**Searching point defects in crystals that contain tellurium for a given change in volume per atom**

Exercise: which of 10 point defects in crystals that contain tellurium has a change in volume per atom of 1.74 %, within 0.10 %? The change in volume per atom is calculated with r2SCAN in the unnamed plane-wave code, one candidate at a time.

Start from distance to the site's neighbours, known for each candidate from earlier calculations.

```
candidate	crystal structure	defect	mean distance to neighbours (Å)
GaInCu2Te4	I-4	Ge-doped, cell of 32 atoms	2.771
HfTe2	Fd-3m	In-doped, cell of 48 atoms	2.992
AlAgTe2	I-42d	10% Sn	2.919
Cd3Hg3Te4Se2	Cm	I-doped, cell of 24 atoms	3.155
Ni3TeO6	R3	Nb-doped, cell of 40 atoms	2.005
Zn3CdHg4Te8	R3m	Au-doped, cell of 48 atoms	2.711
InCuTe2	I-42d	Si-doped, cell of 32 atoms	2.721
GaTe	rock salt	I-doped, cell of 32 atoms	3.061
Ag2HgSnTe2Se2	Fmm2	In-doped, cell of 32 atoms	2.705
MgZn6Te7	R3m	Ga-doped, cell of 42 atoms	2.771
```

Use the trend found earlier for point defects in crystals that contain tellurium: a larger distance to the site's neighbours mostly means a larger change in volume per atom.

1. Candidate 1 is Si-doped InCuTe2, which gives −0.91 %.
2. The result is below the target, so we move to a larger distance to the site's neighbours and take I-doped Cd3Hg3Te4Se2, at 3.155 Å. Result: 4.27 %.
3. A straight line through the last two results puts the target at a distance to the site's neighbours of about 2.943 Å. Of the crystals left, AlAgTe2 with 10% Sn comes nearest (2.919 Å), and it gives 1.71 %.

So AlAgTe2 with 10% Sn is the crystal sought: 1.71 %, found after three runs.